Aim: among 9 crystals that contain calcium, find one with a minimum direct gap of 8.634 eV, within 0.300 eV. Candidates are calculated one by one with HSE06 in VASP 6.6.1. Geometries come from an earlier relaxation with PBEsol. Below are the candidates and their already known mean atomic mass.

<table>
<tr><th>candidate</th><th>structure</th><th>mean atomic mass (u)</th></tr>
<tr><td>CaHf2PbO6</td><td>P4/mmm</td><td>70.0</td></tr>
<tr><td>CaClF</td><td>P4/nmm</td><td>31.5</td></tr>
<tr><td>CaZnCdO3</td><td>P3m1</td><td>44.3</td></tr>
<tr><td>CaAgAs</td><td>P6_3/mmc</td><td>74.3</td></tr>
<tr><td>KCaF3</td><td>cubic perovskite</td><td>27.2</td></tr>
<tr><td>SrCaAsBr</td><td>P4/mmm</td><td>70.6</td></tr>
<tr><td>Ca2OsH6</td><td>Fm-3m</td><td>30.7</td></tr>
<tr><td>SrCaTiSnO6</td><td>Pmmm</td><td>39.0</td></tr>
<tr><td>Ca2ScTaO6</td><td>P4/mmm</td><td>40.2</td></tr>
</table>

Earlier results suggest a rule for crystals that contain calcium. Those with a higher mean atomic mass mostly show a smaller minimum direct gap, and the next candidate is picked accordingly. For CaHf2PbO6, the first candidate, the minimum direct gap is 4.659 eV. The result falls short. Choosing a lower mean atomic mass leads to CaZnCdO3 (44.3 u), which gives 2.009 eV. Against the rule of thumb, CaZnCdO3 ends up further from the target. Clearly mean atomic mass is not the only factor. The search goes on. Since the value is too low, KCaF3 is chosen for its lower mean atomic mass of 27.2 u. Its result is 8.553 eV. That result meets the target of 8.634 eV, and the search stops after three runs.